## Search for the pressure at which NaLiAs2F12 (R-3m) reaches a set minimum direct gap

Aim: the pressure that brings the minimum direct gap of NaLiAs2F12 (R-3m) to 4.88 eV, within 0.01 eV. Method: PBE in VASP. My calculations are restricted to the settings 0, 1.5, 3, 4.5 and 6 GPa, so I cannot evaluate any value in between.

I start at 0 GPa. The result is 4.83 eV.

The first run, at the extreme end of the available settings, gave a result that was too low, so only the settings on one side of it remain. I continue with 1.5 GPa, which gives 4.90 eV. The search ends without a match. Neighbouring settings 0 GPa and 1.5 GPa bracket the target of 4.88 eV, yet both results stay outside the tolerance. I record 1.5 GPa as the closest, with 4.90 eV, and note that linear interpolation puts the target at about 1.1 GPa.